The aim is a pressure of -0.1 GPa for PbTe (rock salt), within 0.3 GPa, and the volume per atom needed for it is determined by calculation (revPBE, VASP 6.6.1). Calculations can be carried out only at the following settings: 31.705, 32.38, 33.055, 33.428, 33.604, 34.373, 34.404, 34.99, 35.079, 35.719, 37.177 and 37.906 Å³.

A first run was made at 33.428 Å³, giving 3.6 GPa. It is known that a smaller volume means a higher pressure. As the current value is too high, 34.99 Å³ is chosen for the next run, and a value of 1.5 GPa is obtained.

Drawing a straight line through the last two results gives about 36.180 Å³ for the target. At 35.719 Å³, the nearest setting available, 0.7 GPa was found. The next run was made further along, at 37.177 Å³, because the last step had not gone far enough. It gave -0.7 GPa. The search is concluded without a suitable setting being found. The target, -0.1 GPa, falls between the results for 35.719 Å³ and 37.177 Å³, but both lie outside the tolerance. The best result is -0.7 GPa, obtained with 37.177 Å³, and the target would be reached at about 36.552 Å³ by linear interpolation.